Picking one of the crystals that contain germanium by its minimum direct gap

We want to find, among 17 crystals that contain germanium, one with a minimum direct gap of 2.20 eV, give or take 0.20 eV. I calculate the minimum direct gap with optB88-vdW in SIESTA for one candidate after the other. The crystal structures were relaxed beforehand with a different method, PBEsol. Here are the candidates with their mean atomic masses, which are known in advance:

| candidate | mean atomic mass (u) |
|---|---|
| GeSnO4 (P-42_1m) | 42.6 |
| Y2Ge2O7 (Fd-3m) | 39.6 |
| Ge3SnS4 (Pm) | 58.1 |
| Ge2SiN4 (R3m) | 32.8 |
| Ge2Bi2Te3Se2 (Cm) | 122.7 |
| Si2GeN4 (Pm) | 26.4 |
| Y2SiGeO7 (C2/m) | 35.5 |
| HfGeO4 (Cmmm) | 52.5 |
| HfTiGe2O8 (Pmm2) | 41.6 |
| TiGeO4 (Cmmm) | 30.7 |
| TiGe2O6 (C2) | 32.1 |
| SiGeO4 (Cmmm) | 27.5 |
| Sc2Ge2Te3Se2 (Cm) | 86.2 |
| Si2GeN4 (P2_1/m) | 26.4 |
| Ge3N4 (P6_3/m) | 39.1 |
| HfGe3O8 (P2) | 43.7 |
| GeTe (R3m) | 100.1 |

Among crystals that contain germanium, a higher mean atomic mass has mostly gone with a smaller minimum direct gap in earlier results. That helped decide which candidate to try.

Starting with GeSnO4, the result was 0.76 eV.

The result lies below the target. The next candidate was Si2GeN4 (Pm), with a lower mean atomic mass of 26.4 u, and it gave 4.05 eV.

A linear estimate from the last two results points to a mean atomic mass of about 35.5 u. I took Y2SiGeO7, the nearest of those left with 35.5 u, and got 4.51 eV.

With Y2SiGeO7, the result went the wrong way, which shows that the mean atomic mass doesn't decide everything. I continued the search. Since the result is above the target, I moved to a higher mean atomic mass and took HfTiGe2O8 (41.6 u), which gave 2.12 eV.

That matches the target of 2.20 eV within the tolerance, so this is the crystal I was looking for. It took four runs to find it.